### Selection by minimum direct gap within crystals of space group I-42m

Among 9 crystals of space group I-42m, a crystal is sought whose minimum direct gap lies within 0.10 eV of 2.17 eV. The minimum direct gap is obtained candidate by candidate from LDA calculations in FLEUR. All calculations start from structures that had previously been relaxed with PBEsol. The table below gives the known mean atomic mass for every candidate.

| candidate | mean atomic mass (u) |
|---|---|
| TiCu4S4 | 47.8 |
| ZrHf2TiSe8 | 94.0 |
| ZrHf2TiS8 | 62.7 |
| LaYSc2O6 | 41.4 |
| HfTiSn2O8 | 49.3 |
| SrTi2PbO6 | 48.7 |
| ZrHf2TiO8 | 52.0 |
| Al4SbAs3 | 56.8 |
| Zr2HfTiO8 | 44.7 |

For crystals of space group I-42m, a higher mean atomic mass has mostly been accompanied by a smaller minimum direct gap in earlier results. This relation is used to direct the search.

The search started from Zr2HfTiO8, for which the calculated minimum direct gap is 3.51 eV. Because the result is too high, a candidate with a higher mean atomic mass followed, namely Al4SbAs3 with 56.8 u. The calculated value is 1.02 eV. Joining the last two results by a straight line gives a mean atomic mass of about 51.2 u for the target. Among those left, ZrHf2TiO8 (52.0 u) is nearest, and its result was 3.46 eV. After three runs, the search is closed without a suitable crystal. The results obtained, read together with the guiding rule, place the required mean atomic mass between 52.0 u and 56.8 u. No untried candidate lies within these bounds. The nearest value recorded was 1.02 eV, for Al4SbAs3.